We want to find, among 8 bismuth-doped crystals that contain sulfur, one with a change in volume per atom of 3.549 % (within 0.200 %). Each candidate is calculated in turn using PET-OMAD-S in UPET.

The distance to the site's neighbours values below come from earlier calculations, one for each candidate.

```
candidate	crystal structure	defect	mean distance to neighbours (Å)
SnPbSeS	R3m	Bi-doped, cell of 28 atoms	2.90
BaNbS3	P6_3/mmc	Bi-doped, cell of 30 atoms	2.73
TiS2	I4_1/amd	Bi-doped, cell of 24 atoms	2.69
TaPbS2	P6_3/mmc	Bi-doped, cell of 32 atoms	2.87
Pb2SeS	R-3m	Bi-doped, +1.5% biaxial strain in the (0001) plane, cell of 28 atoms	2.90
Sn4Pb2Se3S3	Pm	Bi-doped, cell of 24 atoms	3.07
Hg2TeS	R3m	Bi-doped, cell of 28 atoms	2.86
CuInS2	I-42d	Bi-doped, cell of 32 atoms	2.78
```

For bismuth-doped crystals that contain sulfur, earlier results show that those with a larger distance to the site's neighbours mostly have a smaller change in volume per atom. That helps decide which candidate to try next.

Starting with Bi-doped SnPbSeS, the calculated change in volume per atom is -0.036 %. The value is below the target. A crystal with a smaller distance to the site's neighbours is needed, so I took Bi-doped BaNbS3 (distance to the site's neighbours of 2.73 Å), and it gives 4.715 %. Fitting a straight line to the last two results suggests a distance to the site's neighbours of about 2.77 Å. Among the remaining candidates, Bi-doped CuInS2 (2.78 Å) is nearest, and it gives 3.683 %. That is within tolerance, so this crystal is the answer to the search.